Searching crystals that contain lead for a given effective electron mass

I wanted one of 12 crystals that contain lead with an effective electron mass of 0.62 mₑ, within 0.03 mₑ. The candidates were calculated one by one with PBE in VASP 6.6.1. Here is the band gap for each candidate, taken from earlier calculations:

```
candidate,band gap (eV)
Rb2SnPbI6 (P4/mmm),0.8
Hf2TiPb3O9 (Cm),2.8
SrTi2PbO6 (Imm2),2.4
LiPbBO4 (I-4),1.3
TiSnPb2O6 (Fm-3m),2.5
BaZr2PbO6 (Cm),3.4
MgPb4Se4S (I4mm),0.7
Ba3Ti2PbO9 (Amm2),1.2
Hf2SnPb3O9 (P4/mmm),2.4
Si3GePb2N8 (Pm),0.6
BaPbCl2F2 (R-3m),3.6
Pb7SeS6 (R3m),1.0
```

The earlier results for crystals that contain lead point to a trend: a larger band gap mostly goes along with a larger effective electron mass. That's what guides the choice here. Starting with Hf2TiPb3O9, the calculated effective electron mass is 1.46 mₑ. Too high. Moving to a smaller band gap, the next candidate is Si3GePb2N8 (0.6 eV), which gives 0.31 mₑ. Going by a straight line through the last two results, the target sits at roughly 1.2 eV in band gap. Next is Ba3Ti2PbO9 (1.2 eV), the closest match left, at 0.55 mₑ. Drawing a straight line through the previous two points, the target should be near a band gap of 1.4 eV. The nearest remaining candidate is LiPbBO4, at 1.3 eV, which gives 0.62 mₑ. It's within the tolerance, so this is the one. Total: four runs.